Searching crystals that contain lutetium for a target elastic constant C11

This memo tracks a search through 12 crystals that contain lutetium for an elastic constant C11 of 290.68 GPa, within 8.00 GPa. Each candidate is run separately with PBEsol in VASP 6.6.1.

Here is the mean nearest-neighbour distance of each candidate, taken from earlier calculations:

```
candidate            mean nearest-neighbour distance (Å)
Lu3PbC (Pm-3m)                                      2.55
LuAl2 (cubic Laves)                                 2.87
LuAlO3 (R3m)                                        1.92
LuGaIn2 (P4/mmm)                                    3.09
LuTlCu2 (Heusler)                                   2.81
LuPO4 (I4_1/amd)                                    1.67
Lu2O3 (P-4m2)                                       2.21
Lu3InN (Pm-3m)                                      2.50
LuAlN2 (P4/mmm)                                     2.23
BaNa3LuSe4 (P-43m)                                  2.81
LuInN2 (I4_1/amd)                                   2.31
LuOF (R-3m)                                         2.23
```

Earlier results for crystals that contain lutetium show that a larger mean nearest-neighbour distance mostly goes with a lower elastic constant C11. We use that to guide the choice. Our first run is on Lu3PbC, which gives 201.86 GPa. We fell short, so the next pick has a smaller mean nearest-neighbour distance. That is Lu2O3, with 2.21 Å, giving 206.00 GPa. Below target, so on to LuAlO3, where the mean nearest-neighbour distance is smaller (1.92 Å). It gives 275.50 GPa. The result is below target, so a smaller mean nearest-neighbour distance is called for. LuPO4 has 1.67 Å and comes out at 293.91 GPa. So this is the one, and the search ends here.